Target formation energy: a search over crystals that contain terbium

This section looks for a formation energy of −3.334 eV/atom among 12 crystals that contain terbium, with a tolerance of 0.100 eV/atom. Calculations use PBE+U in VASP 6.6.1 and are done one by one.

The following table gives the volume per atom of every candidate. The values come from earlier calculations.

| candidate | volume per atom (Å³) |
|---|---|
| Tb2MnCrO6 (P2_1/c) | 11.6 |
| BaTb2Mn2O7 (C2/m) | 13.1 |
| Gd4TbTl3 (I4/mcm) | 29.6 |
| Tb2AlFeO6 (P2_1/c) | 11.1 |
| K2Tb2Mn2O7 (P-3m1) | 21.2 |
| Eu2TbCo3Pb (Cmcm) | 23.2 |
| BaTbMn2O6 (Cmmm) | 12.0 |
| Tb2NiO4 (Cmce) | 12.5 |
| TbCrTeO6 (P-31c) | 12.8 |
| Eu2Tb3CuBi3 (P6_3/mcm) | 29.5 |
| Sm3TbFe4O12 (P-42m) | 11.7 |
| LaTbFeO4 (Cmc2_1) | 13.9 |

Earlier results for crystals that contain terbium show that those with a larger volume per atom mostly have a higher formation energy. This guides the choice.

The first candidate is BaTbMn2O6. Its formation energy comes out at −2.716 eV/atom. To bring the value down, a crystal with a smaller volume per atom is chosen. This is Tb2AlFeO6 (11.1 Å³), which gives −3.305 eV/atom. This is the crystal sought. The search ends after two runs.